To find the share of Tl replaced by Zn that gives YTl (CsCl type) a density of 8.414 g/cm³ (within 0.200 g/cm³), I ran Quantum ESPRESSO with PBEsol at several settings. Keep in mind that the settings are limited to 0, 33.3, 66.7 and 100 %.

The starting point was 66.7 %, which gave 7.143 g/cm³. That was below the target, and one run can't show the direction. A second run at 0 % gave 9.348 g/cm³. A straight line through the two latest results hits the target near 28 %. The nearest setting is 33.3 %, and there the result was 8.305 g/cm³. This lies within the tolerance of the target. The search took three runs.

Here are all the runs, in the order I made them.

<table>
<tr><th>share replaced (%)</th><th>density (g/cm³)</th></tr>
<tr><td>66.7</td><td>7.143</td></tr>
<tr><td>0</td><td>9.348</td></tr>
<tr><td>33.3</td><td>8.305</td></tr>
</table>